Among 15 crystals of space group P3m1, one with a minimum direct gap of 2.71 eV, within 0.10 eV, is sought. Calculations use G0W0@PBE in VASP, for one candidate at a time. All structures were first relaxed with PBE. The calculations here used those structures.

Each candidate is listed below with its known mean atomic mass.

| candidate | mean atomic mass (u) |
|---|---|
| GaBPN | 31.38 |
| ScAlP2 | 33.47 |
| YAl2InN4 | 39.21 |
| Si3Ge2C5 | 28.96 |
| BeCdSeS | 58.11 |
| YAl4BN6 | 24.31 |
| TiC | 29.94 |
| LaAlO3 | 42.78 |
| Sc2AlInN4 | 35.97 |
| ScAlGaN3 | 30.61 |
| YAgSe2 | 88.68 |
| AlGa3P4 | 45.01 |
| LiAlO2 | 16.48 |
| CdPbTeSe | 131.55 |
| Zn2CdTe3 | 104.33 |

For crystals of space group P3m1, a higher mean atomic mass mostly goes with a smaller minimum direct gap. The search uses this trend to pick candidates.

We start with BeCdSeS. The calculated minimum direct gap is 1.95 eV.

Too low. The next candidate should have a lower mean atomic mass. Sc2AlInN4, at 35.97 u, gives 2.43 eV.

The last two results define a straight line. It meets the target at a mean atomic mass of about 23.06 u. YAl4BN6, at 24.31 u, is nearest among those left. It yields 3.83 eV.

A linear estimate from the last two results points to a mean atomic mass near 33.64 u. The closest remaining candidate is ScAlP2 (33.47 u). Its result is 2.72 eV.

The crystal matches the target within the tolerance. The search ends.